Calculations with PBE in Quantum ESPRESSO 7.5 serve to establish the biaxial strain in the (010) plane at which VAs (Pnma) attains a volume per atom of 15.535 Å³, within 0.020 Å³. The available runs are restricted to the settings 0, +1, +2 and +3 %.

The search starts at +2 %, where the result is 15.679 Å³. It is known that stretching a crystal usually gives it more volume. With the present value too high, the appropriate next setting is 0 %, and it gives 15.368 Å³. Drawing a straight line through the two most recent results gives about +1.1 % for the target. The run at +1 %, the nearest available setting, gives 15.527 Å³. The value is within the tolerance of the target, so the search stops here, after three runs in total.